### Matching a required formation energy within a set of crystals of space group Pmm2

The question is which of 8 crystals of space group Pmm2 has a formation energy of −2.888 eV/atom, within 0.090 eV/atom. The formation energy is calculated for one candidate at a time with PBE in the unnamed code.

Values of mean nearest-neighbour distance known from earlier calculations are listed below for each candidate:

```
candidate    mean nearest-neighbour distance (Å)
SrHf2PbO6                                  2.166
ScTi2V                                     2.796
WSi3O8                                     1.810
Co2PdRuSi8                                 2.341
In2CuAg4Au                                 2.894
Mn2FeCo3Ni6                                2.500
ZrTaAl4Co6                                 2.543
MnFe2Ni7Pt2                                2.522
```

For crystals of space group Pmm2, earlier results show that a larger mean nearest-neighbour distance mostly goes with a higher formation energy. This was used to guide the choice.

The first candidate is In2CuAg4Au, for which a formation energy of −0.041 eV/atom is obtained.

Too high a value is obtained, so the search moves to a smaller mean nearest-neighbour distance. SrHf2PbO6, at 2.166 Å, gives −2.899 eV/atom.

This crystal meets the tolerance and is the one that was looked for.